Which strain along [0001] under uniaxial stress gives MgCdS2 (P3m1) a maximum zone-centre phonon frequency without LO shift of 328.5 cm⁻¹, within 0.4 cm⁻¹? We find out by calculation with PBEsol in VASP. Only the settings -1.5, 0, +1.5 and +3 % are open to us.

We begin at −1.5 %. The result is 330.8 cm⁻¹. The search starts at the edge of the range of settings. That first value is already too high. So every remaining candidate lies on one side. Next comes 0 %. The result is 328.4 cm⁻¹. The target was 328.5 cm⁻¹. This result lies within the tolerance, so we stop after two runs. Exactly 328.5 cm⁻¹ would correspond to about −0.06 %, interpolated between the runs.